Which biaxial strain in the (001) plane gives GaInCu2Se4 (I-4) a density of 5.677 g/cm³, within 0.009 g/cm³? This is determined with PET-MAD-S 1.6 in UPET. No settings other than -2, -1, 0, +1 and +2 % are available for runs.

A first run at +2 % yields 5.539 g/cm³. The current value is too low. It is known that stretching a crystal usually lowers its density. The next setting is therefore +1 %, giving 5.573 g/cm³. A linear estimate through the last two results gives about -2.1 %. Nearest available is -2 %: 5.694 g/cm³. The target lies between the results at -2 % and +1 %, so 0 % is next. It gives 5.611 g/cm³. The results at -2 % and 0 % bracket the target. At -1 %, between them, the result is 5.651 g/cm³. No available setting gives 5.677 g/cm³ within the tolerance. It falls between the results for -2 % and -1 %, and the closer of these is -2 %, with 5.694 g/cm³. Linear interpolation suggests about -1.6 %.